## Finding the biaxial strain in the (100) plane that gives LuScSi2O7 (C2) a chosen effective electron mass

For LuScSi2O7 (C2), we search for the biaxial strain in the (100) plane that brings the effective electron mass to 2.7 mₑ, allowing a deviation of 0.1 mₑ. All runs use PBE in CP2K. The structures were not relaxed with the same method: that step was done earlier with PBEsol. Only the following settings are available for runs: 0, +1.2, +2.4 and +3.6 %.

We begin at 0 % and obtain 2.3 mₑ. An initial calculation at the limit of the range gave a value below the target. Only settings in one direction are therefore left, and +1.2 % follows with 2.4 mₑ. The last step went the right way but not far enough, so we go further, to +3.6 %. This gives 2.7 mₑ. That is within the tolerance, and the search is complete.